We sought the pressure at which the lattice parameter c of GaInHgSe4 (Aem2) reaches 11.30 Å within 0.01 Å, using PBEsol calculations in VASP 6.6.1. Calculations are available only at the following settings: 0, 0.5, 1 and 2 GPa.

The first run, at 0 GPa, gives 11.51 Å.

It is known that pressure usually shortens the lattice parameters. As the value so far was too high, the search moved to 1 GPa, where the result was 11.40 Å.

A linear estimate from the last two results places the target near 1.91 GPa. At the closest available setting, 2 GPa, we obtain 11.30 Å.

This lies within the tolerance of the target value, and the search therefore stops here.